Which pressure gives LiBr (rock salt) a mean nearest-neighbour distance of 2.517 Å? A deviation of up to 0.010 Å is accepted. The mean nearest-neighbour distance is calculated with PBEsol in VASP 6.6.1. Calculations can be done for 0, 5, 10, 15 and 20 GPa and for no other setting.

The first setting tried is 0 GPa. It yields 2.705 Å.

The result is too high, and pressure usually brings the atoms closer together. So 10 GPa is the next setting. It yields 2.518 Å. The target is 2.517 Å, and this result lies within the tolerance. We stop here.